**Finding a wanted band gap among crystals of space group R3m that contain phosphorus**

The aim is to find, among 9 crystals of space group R3m that contain phosphorus, a crystal whose band gap is 0.730 eV within 0.060 eV. We use optB88-vdW in VASP 6.6.1 and calculate one candidate at a time. All calculations start from structures relaxed with PBEsol.

Below, each candidate is shown with its mean atomic mass, which is known beforehand.

| candidate | mean atomic mass (u) |
|---|---|
| Ga5As3P2 | 64 |
| LiInPI | 70 |
| In5As3P2 | 86 |
| B2PN | 17 |
| KInPI | 78 |
| GaIn3As3P | 84 |
| Al5As3P2 | 42 |
| AlInP2 | 51 |
| InAgPI | 95 |

For crystals of space group R3m that contain phosphorus, earlier results suggest that as the mean atomic mass rises, the band gap tends to fall. That helps in choosing which candidate to try.

First we calculate InAgPI and obtain 0.000 eV. Too low, so we pick a lower mean atomic mass. For Ga5As3P2, with 64 u, we get 0.741 eV. So this is the crystal that matches the target of 0.730 eV, and the search ends.